Finding a target electron affinity in sheets that contain molybdenum

Goal: among 13 sheets that contain molybdenum, find one whose electron affinity is 5.4 eV within 0.1 eV. Calculations use PBE in GPAW 26.7.0, one crystal at a time.

We already have the mean nearest-neighbour distance of every candidate from earlier calculations. The table shows them.

```
candidate   mean nearest-neighbour distance (Å)
MoSe2                                    2.5410
Nb2WMoS8                                 2.4392
Mo3Se4S2                                 2.4683
MoSeS                                    2.4585
NbMoS4                                   2.4376
W3MoS8                                   2.4170
CrMoGe2Te6                               2.6222
MoBr2O2                                  2.0243
WMoTe2S2                                 2.5410
Mo3Te4Se2                                2.6269
ReMoS4                                   2.3955
MoO3                                     1.7580
V2WMoO10                                 1.7192
```

In sheets that contain molybdenum, a smaller electron affinity mostly goes with a larger mean nearest-neighbour distance, according to earlier results. This guides the search.

We start with ReMoS4, which gives 4.4 eV.

Too low. Next is MoO3, whose mean nearest-neighbour distance is smaller, at 1.7580 Å. The result is 6.5 eV.

Fitting a straight line to the last two results points to about 2.0919 Å in mean nearest-neighbour distance. Among those left, MoBr2O2 is nearest with 2.0243 Å. Its result is 5.5 eV.

The result meets the target of 5.4 eV, so this is our crystal.